Target: a shear modulus of 77.98 GPa for ZnO (rock salt), within 0.70 GPa, set by pressure. Runs use PBEsol in Quantum ESPRESSO. Calculations are available only at 0, 3, 6 and 12 GPa.

The search begins at 0 GPa, giving 69.58 GPa. Since the first run, at an extreme setting, came out too low, only the settings on one side remain. Setting 6 GPa follows and gives 77.56 GPa. The result is within the tolerance, so the search stops here, after two runs.